# Picking a crystal from the crystals of space group C2 by its formation energy

I am searching 9 crystals of space group C2 for a formation energy of -2.1031 eV/atom, within 0.1000 eV/atom, calculating one candidate at a time with PBE in VASP.

Here is the volume per atom of each candidate, as known from earlier work:

```
candidate    volume per atom (Å³)
Ag2P2Te5S                   29.10
Cd4CuAuSn4                  24.39
HfCoNiSi2                   13.49
Sc2TaNbO8                   11.31
LaScSi2O7                   13.08
Ge3Pb2C5                    14.54
CdSi2GeO7                   11.26
TaNb5Al4Mo6                 16.38
Cs2VBiO4                    25.56
```

Earlier results for crystals of space group C2 show that those with a larger volume per atom mostly have a higher formation energy. I use this to choose the next candidate. Candidate 1 is HfCoNiSi2. Result: -0.7487 eV/atom. That is too high, so next is a crystal with a smaller volume per atom: CdSi2GeO7, at 11.26 Å³. It gives -2.1068 eV/atom. Good enough: this crystal meets the target, and it took two runs.